Using GFN1-xTB in tblite 0.8.0, we search for the biaxial strain in the (0001) plane that gives BN (P6_3/mmc) a density of 2.22 g/cm³, within 0.01 g/cm³. Calculations were possible only at -0.75, 0, +0.75 and +1.5 %.

We start at 0 %, which gives 2.24 g/cm³. The value so far is too high. Since stretching a crystal usually lowers its density, the next setting should lie on the side that corrects this, so we try +1.5 %, which gives 2.19 g/cm³.

The straight line through the last two points meets the target at roughly +0.60 %. At +0.75 %, the closest available setting, the result is 2.21 g/cm³. With this result inside the tolerance, we can stop the search.